This search goes through 10 point defects in crystals that contain nickel looking for a change in volume per atom of -0.257 %, within 0.030 %. We run MEAM in LAMMPS 22 Jul 2025 on one candidate at a time.

The table below collects the distance to the site's neighbours of each candidate, taken from earlier calculations.

```
candidate  crystal structure                      defect  mean distance to neighbours (Å)
AlNi               CsCl type  Ti-doped, cell of 32 atoms                             2.68
MnNi               CsCl type  Co-doped, cell of 32 atoms                             2.47
FeNi3             Cu3Au type  Co-doped, cell of 32 atoms                             2.49
Fe4Co3Ni               Im-3m  Mn-doped, cell of 32 atoms                             2.49
MnFe2Ni9              P4/mmm                    11.1% Co                             2.52
Fe3Ni2                P4/mmm                    12.5% Co                             2.54
Fe2Co3Ni3               Pmmm                    8.33% Mn                             2.53
MnCo4Ni3               P-4m2                    6.25% Fe                             2.52
FeNi                  P4/mmm  Co-doped, cell of 32 atoms                             2.51
Fe2Ni3                  R-3m                    8.33% Mn                             2.51
```

Previous calculations on point defects in crystals that contain nickel show a pattern: where the distance to the site's neighbours is larger, the change in volume per atom is mostly larger as well. This steers our choice. Our first calculation, for Co-doped FeNi, gives -0.216 %. The value is too high, so we went for Mn-doped Fe4Co3Ni, which has a smaller distance to the site's neighbours of 2.49 Å. It gives 0.191 %. For Mn-doped Fe4Co3Ni the result moved away from the target, which shows that the distance to the site's neighbours alone does not settle it. The search continues. To bring the value down to the target, we chose a crystal with a smaller distance to the site's neighbours, namely Co-doped MnNi at 2.47 Å. The result is -0.242 %. That matches the target of -0.257 %, so this crystal is our answer and the search is done.